One by one, 15 crystals of space group Cm can be calculated with PBE in VASP. The question is which of them has a volume per atom of 13.997 Å³, within 0.500 Å³. The mean atomic masses of all candidates are known from the start:

```
candidate    mean atomic mass (u)
Al8In2Sb5P5                 60.46
Al3In2As4N                  62.43
GaIn2AsP2                   72.71
Al4In4P7N                   49.88
Si7GeSn3C3                  47.24
Si3GeC6                     22.90
Al3InBP5                    36.14
Si2Ge3Sn                    65.46
Na4SiGeO6                   24.06
Mn2PI                       66.94
Mn2CuAuSb2                 102.32
Si11C                       26.75
Ge2Sb2Te3S2                 92.86
Ga5SbAsPN2                  60.43
Dy4MnSe7                   104.81
```

Earlier results for crystals of space group Cm show that those with a higher mean atomic mass mostly have a larger volume per atom. This guides the choice of the next candidate.

For Mn2CuAuSb2, the first candidate, the result is 20.550 Å³. Since the result is too high, the search turns to Mn2PI, whose mean atomic mass is lower at 66.94 u. Its result is 20.450 Å³. The value is above the target, so the next choice is Si11C, with a lower mean atomic mass of 26.75 u, and it gives 18.509 Å³. The result lies above the target. We move to a crystal with a lower mean atomic mass, Si3GeC6 (22.90 u), and get 9.897 Å³. The result is too low. Aiming higher, we pick a candidate with a higher mean atomic mass, namely Na4SiGeO6 with 24.06 u, and obtain 13.863 Å³. The value lies within the tolerance, which makes this crystal the answer to the search.